Which value of the biaxial strain in the (100) plane brings CaCl2 (Pnnm) to the wanted volume per atom

The question was what biaxial strain in the (100) plane brings the volume per atom of CaCl2 (Pnnm) to 26.54 Å³, give or take 0.02 Å³. I searched for the answer with PBEsol in SIESTA. I can't choose the setting freely. The runs can be done at -2, -1, 0, +1 and +2 % and at no other values.

At 0 %, the first result was 26.38 Å³. The value so far was too low. Since stretching a crystal usually gives it more volume, I knew which side to go to, and the next run at +1 % gave 26.50 Å³. That moved toward the target, though not enough. I continued to +2 % and got 26.61 Å³. I ended without a setting that works. +1 % and +2 % are adjacent settings whose results bracket 26.54 Å³, yet both miss the tolerance. +1 % comes closest at 26.50 Å³, and interpolating linearly puts the target near +1.4 %.